# Young's modulus across crystals of three elements: a screening study

This search covers 8 crystals of three elements, and the aim is a Young's modulus of 76 GPa within 7 GPa. Candidates are calculated one by one with PBE in VASP. From earlier calculations, the volumes per atom of the candidates are as follows.

```
candidate,structure,volume per atom (Å³)
Hg4Te3Se,P3m1,35.40
HfTiN2,P4/mmm,10.76
Mg8SiGe3,Pm-3m,21.84
Rb4SeS4,P-43m,35.31
Sc5AlN6,P31m,13.03
Cd3SnTe4,P4/mmm,29.69
CsRbBr2,R-3m,46.82
Al3As2P,Cm,22.60
```

Earlier results for crystals of three elements show that those with a larger volume per atom mostly have a lower Young's modulus, and this guides the choice.

1. A first calculation, for Hg4Te3Se, yields a Young's modulus of 33 GPa.
2. Since the result is below the target, the next candidate has a smaller volume per atom. The choice is Cd3SnTe4 (29.69 Å³), which gives 55 GPa.
3. A straight line through the last two results puts the target at a volume per atom of about 24.24 Å³. Of those left, Al3As2P comes nearest (22.60 Å³), and it gives 106 GPa.

After three runs, the screen ends without a match. Going by the results so far and the rule that guided the search, the wanted crystal should have a volume per atom between 22.60 Å³ and 29.69 Å³, yet none of the untried candidates falls in that range. The closest result was that of Cd3SnTe4, with 55 GPa.